Crystals of space group Pmmm: a search on Fermi velocity

This page tracks a search among 12 crystals of space group Pmmm. The goal is a Fermi velocity of 2.93 ×10⁵ m/s, give or take 0.10 ×10⁵ m/s. Candidates are calculated one by one with PW91 in FLEUR. Structure relaxation was done separately, with PBE.

We list the mean atomic mass of each candidate, which is already known.

```
candidate,mean atomic mass (u)
FeNiPdPt,104.0
CoNiW2,121.3
MnFeNiPd,69.0
FeCoNiPd,70.0
MnFeNiCu,58.3
MnFeCoNi,57.1
LiMnFeNi,44.1
FeCoNiPt,92.1
CdSb,117.1
Ti2AlGa,48.1
MnZnPd2,83.3
CoNiPdRu,81.3
```

For crystals of space group Pmmm, earlier results link mean atomic mass and Fermi velocity. A higher mean atomic mass usually means a higher Fermi velocity. The choice follows that link.

The first candidate is CdSb. Its Fermi velocity comes out as 11.70 ×10⁵ m/s. This is too high. So we pick a crystal with a lower mean atomic mass: LiMnFeNi, at 44.1 u. It gives 2.98 ×10⁵ m/s. This is the crystal the search was after. It took two runs to find it.